The question was which of 11 point defects in crystals that contain silicon came to a substitution energy of 5.225 eV, within 0.200 eV. Candidates were calculated one after the other with r2SCAN in the unnamed plane-wave code. Values of change in volume per atom from earlier calculations, one per candidate:

```
candidate,crystal structure,defect,change in volume (%)
SiC,P6_3mc,"Ge-doped, cell of 48 atoms",3.516
MoSi2,I4/mmm,"Ta-doped, cell of 27 atoms",0.915
CoSi,CsCl type,"Mn-doped, cell of 32 atoms",-0.455
Si8GeC7,Pm,"In-doped, cell of 32 atoms",2.791
Y2AlSi2,Immm,"Ga-doped, cell of 35 atoms",0.420
SiB3,Imma,"Zn-doped, cell of 64 atoms",1.585
RuSi,CsCl type,"In-doped, cell of 32 atoms",1.972
TiNiSi2,Pmmm,"In-doped, cell of 32 atoms",2.735
ZrSiC2,R3m,"Ga-doped, cell of 28 atoms",1.229
CdSiP2,I-42d,"Mn-doped, cell of 40 atoms",-0.653
Pt2Si3,P6_3/mmc,"Pd-doped, cell of 30 atoms",-0.068
```

Guide for the choice: in earlier results for point defects in crystals that contain silicon, those with a larger change in volume per atom mostly also had a higher substitution energy.

A first calculation on Ta-doped MoSi2 gave a substitution energy of 0.483 eV.

Since the value was too low, the next candidate needed a larger change in volume per atom. Ge-doped SiC, at 3.516 %, was run and gave 5.213 eV.

Its result lay within the tolerance, so this was the crystal looked for. The search ended after two runs.